Find the biaxial strain in the (10-10) plane at which SiGe3O8 (R-3) has a band gap of 4.034 eV, within 0.030 eV. The runs use HSE06@PBE in GPAW. Structures: relaxed with r2SCAN before the calculations reported here. The search is restricted to -3, -2, -1 and 0 %, since no other settings can be run.

The first run, at 0 %, gives 3.470 eV.

An end setting was used first and its value is too low. Only one side is left to search, and −2 % comes next, with 3.862 eV.

A straight line through the last two runs reaches the target at about −2.9 %. The nearest available setting is −3 %, which gives 4.050 eV.

This lies within the tolerance, so the search ends after three runs.